The question was at which pressure the lattice parameter a of PbTiO3 (cubic perovskite) would come to 3.93 Å, with a tolerance of 0.01 Å. Calculations with MACE-MPA-0 in MACE were used to answer it. Runs could be carried out only at 0, 3, 6 and 12 GPa.

The first run, at 0 GPa, gave 3.97 Å. The next setting followed from physics: pressure usually shortens the lattice parameters. As the value was too high, we ran 6 GPa, which gave 3.93 Å. This met the requirement, and no further runs were made.